Dependence of the in-plane stress of SrPbF4 (R-3m) on the biaxial strain in the (0001) plane

The aim is to find the biaxial strain in the (0001) plane at which the in-plane stress of SrPbF4 (R-3m) reaches 1.7 GPa, within 0.2 GPa. Calculations with PBE in VASP 6.6.1 are used to answer this. Calculations are available only at the settings -2, -1, +1 and +2 %.

The first run, at +1 %, gives 0.9 GPa. At this stage the value was too low. It is known that more stretching needs more tensile stress. The search therefore turned to +2 %, and the result was 1.8 GPa. Since this value is within the tolerance of the target value, no further runs are needed. An interpolation between the calculated points places the exact value of 1.7 GPa at roughly +1.89 %.